The question is at which pressure the volume per atom of Mg2Cd2TeS3 (Pmmm) reaches 20.1 Å³, within 0.1 Å³. Calculations with r2SCAN+D4 in VASP provide the answer. Only the settings 0, 2, 4 and 8 GPa can be examined, as the runs are restricted to these values.

The first calculation, at 0 GPa, gives 21.1 Å³. Because pressure lowers the volume per atom, a result that is too high points to the side of the range where 4 GPa lies, and the run at that setting gave 20.1 Å³. This is close enough to the target of 20.1 Å³, and the search ended after two runs.